We look among 11 crystals that contain cadmium for one with a maximum atomic spin moment of 0.868 μB, within 0.100 μB. Each candidate is calculated separately with PBEsol in Quantum ESPRESSO. Earlier calculations give the volume per atom of each candidate, as listed in the table below.

```
candidate	structure	volume per atom (Å³)
Mn2CdGeO6	P-3m1	11.103
Cr2CdS4	spinel	18.716
MnCdSeS	R3m	19.439
Ba2MnCdO4	P4/mmm	16.997
MnCdSe2	C2/m	20.743
VCdSeO2	P4/mmm	14.524
CaCd9Co2	P6/mmm	19.718
Cr4CdFeS8	F-43m	17.888
MnCdSeS	Cm	24.526
CdCo2Ge	Heusler	12.835
La2CdMoO6	R-3	13.671
```

Among crystals that contain cadmium, a larger volume per atom has so far mostly gone with a larger maximum atomic spin moment. This guides the choice of the next candidate.

For MnCdSeS (R3m), the first crystal we calculate, the maximum atomic spin moment is 4.210 μB.

The value exceeds the target. Next is CdCo2Ge, with a smaller volume per atom, namely 12.835 Å³. The calculation gives 0.300 μB.

The linear estimate through the last two points is a volume per atom of about 13.794 Å³. We calculate La2CdMoO6, whose volume per atom of 13.671 Å³ is closest, and get 0.936 μB.

We have found the crystal we were looking for, after three runs.